# Pressure as a control on the mean nearest-neighbour distance of TiSiO4 (P2/c)

We sought the pressure at which the mean nearest-neighbour distance of TiSiO4 (P2/c) reached 1.784 Å to within 0.003 Å, using PBEsol calculations in Quantum ESPRESSO 7.5. Runs were possible only at 0, 4, 8 and 16 GPa.

The search began at 4 GPa, with a result of 1.801 Å.

The value was too high. Since pressure usually brings the atoms closer together, the next run used 16 GPa, which gave 1.774 Å.

A straight line through the last two runs reached the target at about 11.6 GPa. The nearest available setting was 8 GPa, which gave 1.791 Å.

No setting met the tolerance. The target of 1.784 Å lay between the results for 8 GPa and 16 GPa, which are neighbouring settings, but neither was close enough. The closest was 8 GPa, at 1.791 Å, and a straight line between the two results reached the target at about 11.3 GPa.

The table below lists all runs described above, in the order in which they were made.

```
pressure (GPa)  mean nearest-neighbour distance (Å)
4                                             1.801
16                                            1.774
8                                             1.791
```